The share of Se replaced by Te required for ZnBe3Se3S (R3m) to have a shear modulus of 35.8 GPa, within a tolerance of 0.6 GPa, is found through a series of MACE-MPA-0+D3(BJ) calculations in MACE. Runs can be carried out at 0, 33.3, 66.7 and 100 %, and at no other setting.

The opening run is made at 100 % and gives 33.4 GPa. The value from the first run, made at the end of the available range, is too low. The search accordingly moves to the settings that remain on one side, beginning with 33.3 %, which gives 38.7 GPa. By a linear estimate through the last two points, the target lies at about 70 %. The next run therefore uses 66.7 % and gives 36.0 GPa. This satisfies the tolerance, which concludes the search.